For CdCl2 (sheet), the share of Cd replaced by Sb is varied until the maximum gap near the Fermi level lies within 0.02 eV of 2.96 eV. The maximum gap near the Fermi level at each setting is calculated with r2SCAN in VASP. Runs are available only at 0, 8.33, 14.29 and 25 %.

At 25 %, the starting point, the result is 1.67 eV. The first result, obtained at the outermost setting, is under the target. All remaining settings therefore lie in one direction, and the next run, with 8.33 %, gives 2.97 eV. This is within the tolerance, and the search ends.